Which of these 14 crystals that contain antimony has a longitudinal speed of sound of 3.11 km/s, within 0.10 km/s? We find out by calculating longitudinal speed of sound for one candidate after another with HSE06 in the unnamed code. Here's the mean atomic mass of each candidate, which we already know:

| candidate | structure | mean atomic mass (u) |
|---|---|---|
| GaB2SbAs2 | P3m1 | 60.49 |
| AlB2SbP2 | P3m1 | 38.72 |
| MgSb2O6 | C2/m | 40.42 |
| Sr2NiCuSb2 | P-6m2 | 90.17 |
| InSb2BrO4 | P4/mmm | 62.78 |
| BaSr2CaSb2O | I4mm | 87.45 |
| Ba2AgSbO6 | I4/m | 60.03 |
| AlB2SbAs2 | P3m1 | 53.37 |
| NiCuPdSb | Pmmm | 87.60 |
| BiSb7 | R3m | 132.66 |
| BaSrCa2Sb2O | Imm2 | 80.66 |
| ZnSiSbAs | I2_12_12_1 | 72.54 |
| SbNO | I2_12_12_1 | 50.59 |
| Al2GaSbAs2 | P3m1 | 65.88 |

Here's a helpful pattern: among crystals that contain antimony, the mean atomic mass and the longitudinal speed of sound tend to move in opposite directions. A higher mean atomic mass mostly means a lower longitudinal speed of sound.

1. Starting with ZnSiSbAs, the result is 4.88 km/s.
2. The value being too high, the search turns to NiCuPdSb, which has a higher mean atomic mass (87.60 u). Its calculated value is 4.48 km/s.
3. Too high. Next is BiSb7, whose mean atomic mass is higher at 132.66 u, and it gives 3.15 km/s.

So this is the crystal we were looking for.